## Finding the biaxial strain in the (001) plane that gives WO3 (P4/nmm) a target density

The aim of this search is to find the biaxial strain in the (001) plane at which the density of WO3 (P4/nmm) reaches 6.73 g/cm³, within 0.01 g/cm³. Each run is a PBE calculation in GPAW. No run can be made at settings other than -1.2, 0, +1.2 and +2.4 %.

The starting point is -1.2 %, and the result there is 6.79 g/cm³.

The next setting follows from the fact that stretching a crystal usually lowers its density. Since the value so far is too high, the run is made at 0 %, and the result is 6.73 g/cm³.

With this result inside the tolerance, the workflow stops, having used two runs in total.